Calculations with RPBE in SIESTA 5.4.2 are made, candidate by candidate, to find which of 12 crystals of three elements reaches a minimum direct gap of 2.09 eV within 0.10 eV. The crystal structures had been relaxed beforehand with LDA. The table below lists the known mean atomic mass of each candidate.

```
candidate         structure  mean atomic mass (u)
NaNbO3     cubic perovskite                 32.78
HfSi5N8                 I-4                 30.78
AlIn3O6                  R3                 46.74
NaNbO3               Pna2_1                 32.78
IrSbS                Pmn2_1                115.35
Si5GeN8                  Pm                 23.22
Si2SnO6                C222                 30.10
AlGaO3                 C2/m                 28.94
MgSiO3                 C2/m                 20.08
Ge3SnO8                C2/m                 38.72
Si2CO6                 C222                 18.24
Si2GeO6                C222                 24.98
```

Earlier results for crystals of three elements show that those with a higher mean atomic mass mostly have a smaller minimum direct gap. For crystals of three elements, this is used to guide the choice. Calculation of the first candidate, MgSiO3, yields 5.18 eV. A higher mean atomic mass is sought because the last value is too high. The candidate AlIn3O6 (46.74 u) is taken and gives 2.16 eV. The crystal sought is thereby found, and no further candidates are examined.